### Finding the right minimum direct gap among crystals that contain tin

The goal was to find, among 12 crystals that contain tin, a crystal with a minimum direct gap of 3.04 eV, give or take 0.10 eV. Candidates were calculated one by one with HSE06+D3(BJ) in the unnamed code. All crystal structures had been relaxed beforehand using PBE.

The known mean atomic mass of the candidates is shown in the following table.

| candidate | mean atomic mass (u) |
|---|---|
| HfSiGeSnO8 (Cm) | 43.8 |
| SnC (R3m) | 65.4 |
| BaCaSn2O6 (P4/mmm) | 51.1 |
| Mg2HfSnO6 (R3) | 44.2 |
| SnC (zinc blende) | 65.4 |
| HfZn2SnO6 (R3) | 52.4 |
| Rb2SnO2 (P2_12_12_1) | 64.3 |
| ZrHfSn2O8 (Pmmm) | 52.9 |
| Si4SnC5 (P3m1) | 29.1 |
| Ti2Sn3O10 (Cmmm) | 40.8 |
| BaSnS3 (P6_3/mmc) | 70.4 |
| HfCd2SnO6 (R3) | 61.8 |

For crystals that contain tin, earlier results suggested that a higher mean atomic mass usually meant a smaller minimum direct gap, so the search followed that lead.

Mg2HfSnO6 was calculated first. Its minimum direct gap came to 5.41 eV. Too high, and the search moved to a higher mean atomic mass, choosing SnC (R3m) (65.4 u), which gave 1.50 eV. Fitting a straight line to the two latest results gave a mean atomic mass of about 57.1 u. The nearest remaining candidate, ZrHfSn2O8 with 52.9 u, yielded 3.43 eV. The value was too high, pointing to a higher mean atomic mass. The next candidate, HfCd2SnO6 with 61.8 u, gave 3.39 eV. That was too high, so the next candidate had a higher mean atomic mass: Rb2SnO2, with 64.3 u. It gave 3.02 eV. The calculation for Rb2SnO2 gave 3.02 eV, within the tolerance, so the search ended there after five runs.